### Locating, among films that contain strontium, a crystal of given electron affinity

Among 10 films that contain strontium, I looked for one with an electron affinity of 2.3 eV within 0.1 eV, calculating the electron affinity with PBEsol in VASP 6.6.1 for one candidate at a time.

The band gap of every candidate is known from earlier calculations and is given in the following table.

| candidate | crystal structure | film | band gap (eV) |
|---|---|---|---|
| SrCaTi2O6(100) | I-42m | 10.8 Å | 2.591 |
| CsSrBr3(100) | Pnma | 4.2 Å | 3.808 |
| Ra4Ba6Sr5S15(100) | – | 11 Å, Ra at the surface | 1.720 |
| SrHfBiSb(11-20) | R3m | 4.3 Å | 0.741 |
| Sr2HfTiO6(100) | I4/m | 8.4 Å | 2.979 |
| SrZn2P2(11-20) | P-3m1 | 4.0 Å | 1.514 |
| Sr2InPO6(110) | Fm-3m | 5.4 Å | 1.960 |
| SrCaF4(101) | P4/mmm | 9.7 Å | 6.480 |
| SrBi2O6(11-20) | P-31m | 8.4 Å | 0.770 |
| Sr2TiO4(100) | I4/mmm | 3.9 Å | 3.018 |

The choice of candidates was guided by earlier results for films that contain strontium, in which a larger band gap was mostly accompanied by a smaller electron affinity.

My first calculation was for Sr2HfTiO6(100), giving 3.2 eV. That is too high. Moving to a larger band gap, I calculated CsSrBr3(100), whose band gap is 3.808 eV, and found 2.3 eV. With this result inside the tolerance, I identified this crystal as the one sought.